Crystals of space group P3m1 screened for a wanted elastic constant C12

Which of 10 crystals of space group P3m1 has an elastic constant C12 of 124.05 GPa, within 6.00 GPa? We calculated the elastic constant C12 with SevenNet-l3i5 in SevenNet, one candidate at a time.

The table below lists the mean nearest-neighbour distance of each candidate from earlier calculations.

| candidate | mean nearest-neighbour distance (Å) |
|---|---|
| HfTiCrN3 | 2.13 |
| AlCo2Ag2Bi | 2.53 |
| Al3NiAg | 2.50 |
| TaNbN | 2.18 |
| GeSnPb2 | 2.81 |
| La5YO9 | 2.41 |
| HfSi2C3 | 1.81 |
| Si2GeSn3 | 2.56 |
| TiNb2CN2 | 2.18 |
| Ni3PtSiPb | 2.42 |

Among crystals of space group P3m1, a larger mean nearest-neighbour distance mostly goes with a lower elastic constant C12, according to earlier results. This trend guided the search.

1. Al3NiAg was calculated first. It gives 95.37 GPa.
2. The result falls short of the target. La5YO9, with its smaller mean nearest-neighbour distance of 2.41 Å, gives 121.95 GPa.

This is the crystal that was sought.